The aim of this search is to find the share of Ga replaced by Al at which the band gap of Ga2In3P5 (I-4m2) reaches 1.517 eV, within 0.020 eV. The question is answered with RS-DDH calculations in VASP. Before these calculations, the structures were relaxed with a different method, HSE06. Runs can be carried out only at 0, 25, 50, 75 and 100 %, so the answer has to be found among these settings.

The search begins at 100 %, where the result is 1.999 eV.

With the first run at an extreme setting and its value too high, all remaining choices lay on one side. Of these, 50 % was taken next. Its result was 1.833 eV.

The last step went in the right direction but not far enough, so the next run is made further on, at 25 %. It gives 1.663 eV.

Drawing a straight line through the last two runs places the target near 4 %. The closest setting that can be used is 0 %, and there the result is 1.512 eV.

This is within the tolerance, and the search ends here after four runs.